Finding the biaxial strain in the (0001) plane at which the effective hole mass of ZrSiC2 (P3m1) is 1.222 mₑ, within 0.020 mₑ, took several LDA calculations in VASP, which I describe below. The crystal structures themselves had been relaxed beforehand with r2SCAN. The settings open to us are -1.6, -0.8, 0, +0.8 and +1.6 %, and no other values can be run.

I started at -1.6 % and got 1.004 mₑ. Since the starting run sat at the extreme end of the range and its result was already too low, the search could only move the other way. I tried -0.8 % next and got 1.047 mₑ. Drawing a straight line through the last two results puts the target at roughly +2.46 %. The closest setting I could use was +1.6 %, and there the result was 1.407 mₑ.

A straight line through the last two runs reaches the target at about +0.37 %, and the nearest setting available is 0 %, which gave 1.110 mₑ. A linear estimate from the last two runs gives roughly +0.60 %, and since +0.8 % is the nearest available setting, I ran that and obtained 1.220 mₑ. Since this lies within the tolerance, the search was complete after five runs.

For reference, the table below lists every run from above in the order it was done.

| strain (%) | hole mass (mₑ) |
|---|---|
| -1.6 | 1.004 |
| -0.8 | 1.047 |
| 1.6 | 1.407 |
| 0 | 1.110 |
| 0.8 | 1.220 |